**A target maximum atomic spin moment: choosing among single layers**

To find which of 11 single layers has a maximum atomic spin moment of 2.369 μB, within 0.100 μB, we run LDA calculations in SIESTA on one candidate at a time.

We start from the mean nearest-neighbour distance values of the candidates, which come from earlier calculations:

```
candidate,mean nearest-neighbour distance (Å)
Hf2VS6,2.424
V2TeSeS2,2.402
NiSe,2.346
IrMoSe4,2.526
CrCoTeSe,2.381
MnBi2Te4,2.951
YMoSe3,2.528
Zn3CoBr8,2.540
Zn3FeBr8,2.564
NiBrCl,2.392
CdNi2Br6,2.515
```

In earlier results for single layers, the maximum atomic spin moment mostly rises with the mean nearest-neighbour distance, so a larger mean nearest-neighbour distance points to a larger maximum atomic spin moment. This guides our choice.

First comes NiBrCl: 1.335 μB. That is too low, so the next crystal should have a larger mean nearest-neighbour distance: YMoSe3, with 2.528 Å. It gives 0.877 μB. The result for YMoSe3 moved away from the target, against the rule of thumb, so mean nearest-neighbour distance is not all that counts. We continue the search. Since the value is too low, the next candidate has a larger mean nearest-neighbour distance: Zn3FeBr8 with 2.564 Å, giving 3.387 μB. That is too high, so the next crystal should have a smaller mean nearest-neighbour distance: Zn3CoBr8, with 2.540 Å. It gives 2.325 μB. So this is the crystal we wanted, found after four runs.